Looking through crystals of space group F-43m for a target value of longitudinal speed of sound

Question: which of 10 crystals of space group F-43m has a longitudinal speed of sound of 3.72 km/s, within 0.30 km/s? The longitudinal speed of sound is calculated for one candidate at a time, with PBE in VASP. For each candidate the table gives the mean atomic mass, which is known beforehand.

```
candidate,mean atomic mass (u)
MgZnIn4O8,48
SiCO4,17
MgZnAl4O8,23
Na2CdSi,47
Be5Au,40
CsRbTiCl6,53
MgZnGa4O8,35
Li4ZnCdCl8,35
AlAgRhRu,85
RbKHfCl6,57
```

For crystals of space group F-43m, earlier results link a higher mean atomic mass with a lower longitudinal speed of sound in most cases. Candidates are picked with this in mind.

Starting with Li4ZnCdCl8, the longitudinal speed of sound comes out at 4.08 km/s.

Since the value is too high, a crystal with a higher mean atomic mass is chosen next. This is Be5Au, with 40 u, and it gives 6.51 km/s.

The rule of thumb fails for Be5Au: its result lies further off. The mean atomic mass is only a rough guide. To bring the value down, RbKHfCl6 is chosen (mean atomic mass 57 u, higher). Result: 2.41 km/s.

By a straight-line estimate the target lies at a mean atomic mass of about 52 u. Next is CsRbTiCl6 (53 u), the closest left: 2.39 km/s.

Contrary to the guide, CsRbTiCl6 gives a result further from the target. The search goes on with the mean atomic mass as a rough pointer only. To bring the value up, Na2CdSi is chosen (mean atomic mass 47 u, lower). Result: 3.79 km/s.

Close enough to 3.72 km/s, so this crystal is the answer. Stopped after five runs.